For 8 crystals that contain gallium, the minimum direct gap is calculated successively with G0W0@LDA in ABINIT 10.8.3 until one is found with a value of 0.67 eV, within 0.08 eV. The atomic positions and cell shapes were taken from earlier relaxations carried out with LDA.

Each candidate's mean atomic mass has been determined previously and is shown below.

\begin{tabular}{lr}
\hline
candidate & mean atomic mass (u) \\
\hline
Ga2AsP (P3m1) & 61 \\
GaAs (zinc blende) & 72 \\
GaN (wurtzite) & 42 \\
GaP (zinc blende) & 50 \\
GaAlSb2 (P3m1) & 85 \\
Ga2AsP (P-4m2) & 61 \\
GaN (zinc blende) & 42 \\
AlGa2P3 (P3m1) & 43 \\
\hline
\end{tabular}

In crystals that contain gallium, a higher mean atomic mass has usually been associated with a smaller minimum direct gap. This observation, limited to crystals that contain gallium, guides the order in which candidates are examined.

Starting with AlGa2P3, the calculated minimum direct gap amounts to 2.90 eV.

Because this value is above the target, the next calculation concerns GaAlSb2, whose mean atomic mass is higher, at 85 u. It returns 0.69 eV.

This crystal is therefore the one sought, and the search concludes.